At which strain along [0001] under uniaxial stress does the volume per atom of Ga4SiPb (R3m) come to 20.83 Å³, within 0.01 Å³? We find out with PBEsol in VASP. We restrict the search to the settings we can compute, which are -2, -1, 0, +1 and +2 %.

We begin with 0 %. This gives 20.77 Å³.
Physics points the way here: stretching a crystal usually gives it more volume. With the value too low, we pick +2 %. The result is 20.89 Å³.
Fit a straight line to the last two points. It predicts the target at about +1.0 %. At +1 %, the nearest setting, we obtain 20.83 Å³.
We are within the tolerance now, and the search stops after three runs.

Read the table from top to bottom to follow the runs as they happened.

```
strain (%)	volume per atom (Å³)
0	20.77
2	20.89
1	20.83
```